# Pressure as a control on the density of TcN (Pm-3m)

The aim is to find the pressure at which TcN (Pm-3m) attains a density of 8.643 g/cm³, to within 0.007 g/cm³. Calculations with PBEsol in SIESTA provide the answer. We restrict the runs to 0, 1.5, 3 and 6 GPa, and no intermediate settings are computed.

The search starts at 6 GPa, where the result is 8.789 g/cm³. The current result is too high, and pressure raises the density. The next run therefore uses 1.5 GPa and yields 8.685 g/cm³.

Drawing a straight line through the two latest results puts the target near -0.3 GPa. At 0 GPa, the closest setting on offer, the result is 8.647 g/cm³. This is within the tolerance of the target value, so the search ends.